I want to find the pressure at which GePb3S4 (P4/mmm) has a lattice parameter c of 11.59 Å, within 0.01 Å. For this, I run PBE calculations in GPAW. The set of settings I can compute is fixed to 0, 1, 2 and 3 GPa, and no other setting can be checked.

My first calculation is at 0 GPa, with a result of 11.79 Å. The last run left the value too high. Given that pressure usually shortens the lattice parameters, the next setting should be 2 GPa. With it I get 11.65 Å. From a straight line through the last two results, I expect the target near 2.9 GPa. At 3 GPa, the nearest setting I can use, the result is 11.59 Å. This is close enough to 11.59 Å, so no further run is needed.